Which of 12 crystals that contain sulfur has a band gap of 1.31 eV, within 0.05 eV? We calculate the band gap one candidate at a time with r2SCAN in GPAW 26.7.0. Before the calculations, the structures were relaxed with HSE06+D3.

Known values of the mean atomic mass for the candidates:

\begin{tabular}{lr}
\hline
candidate & mean atomic mass (u) \\
\hline
GaS (P6\_3/mmc) & 50.9 \\
AlS (P6\_3/mmc) & 29.5 \\
InS (P6\_3/mmc) & 73.4 \\
ZrS2 (CdI2 type) & 51.8 \\
ZrS3 (P2\_1/m) & 46.9 \\
PtS2 (CdI2 type) & 86.4 \\
GaS (R-3m) & 50.9 \\
MoS2 (P6\_3/mmc) & 53.4 \\
Ga2SeS (Cm) & 62.6 \\
CS2 (Cmce) & 25.4 \\
SiS2 (CdI2 type) & 30.7 \\
PdPt3S8 (R-3m) & 79.0 \\
\hline
\end{tabular}

Among crystals that contain sulfur, mean atomic mass and band gap mostly move in opposite directions: a higher mean atomic mass tends to mean a smaller band gap. This guides our choice.

For CS2, the first candidate, the band gap is 3.58 eV.

Too high. Next is PtS2, whose mean atomic mass is higher, at 86.4 u. The result is 0.82 eV.

From the last two results, a straight line gives about 75.6 u for the mean atomic mass. We take InS (73.4 u) and get 1.30 eV.

The result meets the target of 1.31 eV, so this is our crystal.